## A worked search: the ionisation energy of films that contain silicon

In this example we had 11 films that contain silicon and wanted to find one with an ionisation energy of 6.0 eV, within 0.1 eV. We calculated the ionisation energy with optB88-vdW in SIESTA, one candidate at a time. The structures used here came from an earlier relaxation with PBEsol.

We began by looking up the band gap of each candidate, which earlier calculations had already provided. These values are collected here.

| candidate | crystal structure | film | band gap (eV) |
|---|---|---|---|
| ZrSiC2(11-20) | R3m | 6.6 Å | 0.704 |
| LaNbSi2O8(100) | I-4m2 | 10.3 Å | 2.429 |
| Si2GeC(11-20) | P3m1 | 7.0 Å | 0.338 |
| SiGeO4(010) | Cmmm | 12.3 Å | 2.203 |
| Si3N4(0001) | P6_3/m | 4.4 Å | 1.212 |
| Mg2SiSnN4(100) | I-4 | 4.7 Å | 0.876 |
| SiO2(110) | – | 9 Å, O at the surface | 3.562 |
| Si2GeN4(010) | P2_1/m | 5.9 Å | 1.554 |
| TiPdSi2(010) | Pmc2_1 | 4.8 Å | 0.198 |
| Si2Ge2SnC(100) | Imm2 | 3.6 Å | 0.913 |
| ZnSiN2(11-20) | R3m | 4.6 Å | 1.074 |

Among films that contain silicon, a larger band gap had mostly gone together with a higher ionisation energy in earlier results. This pattern helped us decide which candidate to try.

Our first calculation was for ZnSiN2(11-20), which gave 5.6 eV.

We were below the target. Following the rule of thumb, we tried Si3N4(0001), whose band gap of 1.212 eV is larger. The result was 6.0 eV.

Since this matched the target of 6.0 eV closely enough, we had found the crystal we wanted.